The band gap of 12 crystals of space group R3 is to be calculated with WC in SIESTA, one candidate at a time, until one meets 3.3 eV within 0.2 eV. The calculations start from structures that had already been relaxed with PBE. For each candidate, the mean atomic mass is already available, as shown in the following table.

```
candidate    mean atomic mass (u)
AlBi3O6                        75
ScAl3O6                        22
LuIn3O6                        62
KLiNb2O6                       33
Al3InO6                        29
Nb2Ag2Se3O3                    69
YCr2BiO6                       50
LuAl3O6                        35
Na2Nb2Se3O3                    52
ScAl2InO6                      31
NaRu2BiO6                      53
AlIn3O6                        47
```

For crystals of space group R3, earlier results indicate that the band gap is mostly smaller where the mean atomic mass is higher, and the search made use of this. The first candidate is NaRu2BiO6, whose band gap comes out as 0.0 eV. Since the result lies below the target, we turn to a crystal with a lower mean atomic mass, namely ScAl3O6 (22 u), which yields 5.0 eV. A linear estimate from the last two results places the target near a mean atomic mass of 33 u, so we take KLiNb2O6, the closest remaining candidate at 33 u, which yields 2.5 eV. A straight line through the last two results puts the target at a mean atomic mass of about 29 u. Of the remaining candidates, Al3InO6 comes closest (29 u), and it gives 3.4 eV. Its value matches the target of 3.3 eV within the tolerance, so this crystal is the one the search was looking for.